Selecting from crystals of two elements by density

Which of 12 crystals of two elements has a density of 4.6 g/cm³, within 0.2 g/cm³? We answer this by calculating the density with MACE-MPA-0 in MACE, one candidate after the other.

We already have the mean atomic mass for all candidates, as listed here.

\begin{tabular}{lrr}
\hline
candidate & structure & mean atomic mass (u) \\
\hline
ScNb & P-3m1 & 69 \\
LiIn & R-3m & 61 \\
FeNi & C2/m & 57 \\
ZnS & NiAs type & 49 \\
Nb3Ni8 & C2/m & 68 \\
Si13Ge & R3m & 31 \\
ZnAl & Cm & 46 \\
YSn3 & Cu3Au type & 111 \\
InPd & WC type & 111 \\
PdBi & Cmc2\_1 & 158 \\
Al6Ag & C2/m & 39 \\
BiSb & rock salt & 165 \\
\hline
\end{tabular}

Among crystals of two elements, a higher mean atomic mass has mostly gone with a higher density in earlier results, and the search uses this to choose the next candidate. The search begins with ScNb, whose density is 5.4 g/cm³. Since the value is too high, we pick FeNi, whose mean atomic mass is lower at 57 u. The calculation gives 8.3 g/cm³. With FeNi, the value moved away from the target instead of toward it. The mean atomic mass alone does not decide the outcome, and we continue. Since the value is too high, we pick Si13Ge, whose mean atomic mass is lower at 31 u. The calculation gives 2.5 g/cm³. The linear estimate from the last two results is a mean atomic mass of about 40 u. We take Al6Ag, the nearest candidate left with 39 u, and obtain 3.8 g/cm³. That is too low, so the next candidate has a higher mean atomic mass: ZnS, with 49 u. It gives 4.9 g/cm³. Drawing a straight line through the last two results, we expect the target near a mean atomic mass of 46 u. The closest remaining candidate is ZnAl at 46 u, which gives 4.8 g/cm³. Its result is within the tolerance, so the search stops here with this crystal as the answer.